Task: among 11 crystals that contain scandium, find one with an effective electron mass of 0.180 mₑ, within 0.010 mₑ. The effective electron mass is calculated one candidate at a time with PBEsol in ABINIT 10.8.3.

For each candidate, earlier calculations have already given the minimum direct gap:

```
candidate          minimum direct gap (eV)
ScInO3 (R-3)                         3.409
ScAl2InN4 (P4mm)                     0.744
ScAl3O6 (Cm)                         3.470
YScSi2O7 (C2)                        4.948
MgScGaO4 (Imma)                      3.402
LiScO2 (P4_12_12)                    4.310
ScAlGaInO6 (Cm)                      2.871
Sc2AlIn3N6 (Amm2)                    1.591
ScAl2InN4 (R3m)                      2.417
ScAlGaN3 (P3m1)                      1.982
Sc4ZnCdO8 (F-43m)                    3.068
```

Among crystals that contain scandium, those with a larger minimum direct gap mostly have a larger effective electron mass, according to earlier results. The choice follows that.

1. To begin, MgScGaO4 was calculated. It gives 0.347 mₑ.
2. To bring the value down, the next candidate has a smaller minimum direct gap: Sc4ZnCdO8 (3.068 eV). It returns 0.390 mₑ.
3. Against the tendency, Sc4ZnCdO8 landed further from the target. Clearly minimum direct gap alone does not decide. To bring the value down, the next candidate has a smaller minimum direct gap: ScAl2InN4 (R3m) (2.417 eV). It returns 0.563 mₑ.
4. The result for ScAl2InN4 (R3m) moved away from the target, against the rule of thumb. Minimum direct gap is not all that counts. To bring the value down, the next candidate has a smaller minimum direct gap: Sc2AlIn3N6 (1.591 eV). It returns 0.185 mₑ.

That matches 0.180 mₑ within the tolerance, so this is the crystal.